## Minimum direct gap of La2SO2 (P-3m1) as a function of biaxial strain in the (0001) plane

Calculations with PBE, performed in VASP, are used to determine the biaxial strain in the (0001) plane at which La2SO2 (P-3m1) attains a minimum direct gap of 3.28 eV, within 0.01 eV. No settings other than -0.75, 0, +0.75 and +1.5 % are accessible to calculation.

The search begins at 0 %, where the result is 3.21 eV.

Since the value is too low and its dependence on the setting is not yet known, a further run is made at +1.5 %. It gives 3.28 eV.

This result lies within the tolerance, and the search ended.